Searching crystals with the Heusler structure for a set minimum optical phonon frequency

Among 15 crystals with the Heusler structure, the aim was a minimum optical phonon frequency of 117.1 cm⁻¹ to within 2.0 cm⁻¹. Each candidate was calculated in turn with PET-OMAD-S in UPET. Values of volume per atom for all candidates were already available from earlier calculations:

```
candidate  volume per atom (Å³)
TiAlAu2                   16.18
MgScAg2                   18.40
Li2InSn                   18.98
LuPd2Pb                   18.97
Mg2AgAu                   17.36
TiGaAu2                   16.23
HfInAg2                   18.56
LiPd2Bi                   16.77
TiInAu2                   17.62
HfGaPd2                   15.93
LiPd2Sn                   15.25
MgInAg2                   18.34
ScPd2Sn                   17.08
ZrInCu2                   15.95
TiTaMo2                   15.83
```

In earlier results for crystals with the Heusler structure, the minimum optical phonon frequency was mostly lower when the volume per atom was larger. The candidates were chosen with this in mind. The search began with Mg2AgAu, at 76.2 cm⁻¹. To bring the value up, we picked LiPd2Sn, with a smaller volume per atom of 15.25 Å³, and obtained 117.9 cm⁻¹. That matched the target of 117.1 cm⁻¹, so the search stopped after two runs.